**Finding the pressure that gives InAuTe2 (P-6m2) a target lattice parameter a**

We want the pressure at which InAuTe2 (P-6m2) has a lattice parameter a of 4.6968 Å, give or take 0.0040 Å. The runs below use PBE+D4 in CP2K 2026.2. Only the following settings are available for the runs: 0, 0.5, 1 and 2 GPa.

The first run, at 0 GPa, gives 4.7054 Å.
The value so far is too high. Since pressure usually shortens the lattice parameters, the next setting to try is 1 GPa, and that gives 4.6483 Å.
The target now lies between the results at 0 GPa and 1 GPa, so the next run is at 0.5 GPa, in between. It gives 4.6943 Å.
The result is within the tolerance around the target, which ends the search after three runs.